Target: a maximum gap near the Fermi level of 0.28 eV, within 0.05 eV, among 11 bismuth-doped crystals that contain sulfur. Candidates are run one by one with r2SCAN in the unnamed code. The table lists the distance to the site's neighbours of every candidate, taken from earlier calculations.

\begin{tabular}{lrrr}
\hline
candidate & crystal structure & defect & mean distance to neighbours (Å) \\
\hline
Y4Te4SeS & Imm2 & Bi-doped, cell of 30 atoms & 3.203 \\
BaAu2SnS4 & C222\_1 & Bi-doped, cell of 32 atoms & 2.666 \\
Mg2InCuS4 & I-42m & Bi-doped, cell of 32 atoms & 2.738 \\
Zn5Se2S3 & I-4m2 & Bi-doped, cell of 50 atoms & 2.760 \\
BeS & zinc blende & Bi-doped, cell of 54 atoms & 2.390 \\
Ag2SO3 & P2\_1/c & Bi-doped, cell of 48 atoms & 2.064 \\
Zn3TeSeS & P3m1 & Bi-doped, cell of 36 atoms & 2.685 \\
GeSn2Se5S & – & Bi-doped, sheet, cell of 27 atoms & 2.798 \\
CdSbS2Br & C2/m & Bi-doped, cell of 30 atoms & 2.848 \\
Sb4Te4SeS & P1 & Bi-doped, cell of 30 atoms & 3.034 \\
Cu2SiS3 & Cc & Bi-doped, cell of 36 atoms & 2.644 \\
\hline
\end{tabular}

The choice is guided by earlier results for bismuth-doped crystals that contain sulfur: where the distance to the site's neighbours is larger, the maximum gap near the Fermi level is mostly smaller.

For Bi-doped BaAu2SnS4, the first candidate, the result is 1.11 eV. Too high, so next is Bi-doped Y4Te4SeS, with its larger distance to the site's neighbours (3.203 Å). It comes out at 0.31 eV. This is the crystal that was sought, and the search ends.